Search for the biaxial strain in the (100) plane that yields a target strain normal to the plane in FeAsS (P2_1/c)

For FeAsS (P2_1/c), the biaxial strain in the (100) plane yielding a strain normal to the plane of −0.7 % to within 0.1 % is sought. PET-MAD-S 1.6 calculations with UPET are used for this purpose. The accessible settings were limited to -2, -1, +1 and +2 %, and no intermediate values were considered.

An initial run at −2 % yields 0.7 %. The current value was too high. Given that a crystal that is stretched in a plane usually gets thinner across it, a run at +1 % was carried out, and −0.3 % was found. From a straight line through the two most recent results, the target is expected at about +2.2 %. At +2 %, the nearest available setting, −0.7 % is obtained. The target of −0.7 % is thus met within the tolerance, and no further runs were required.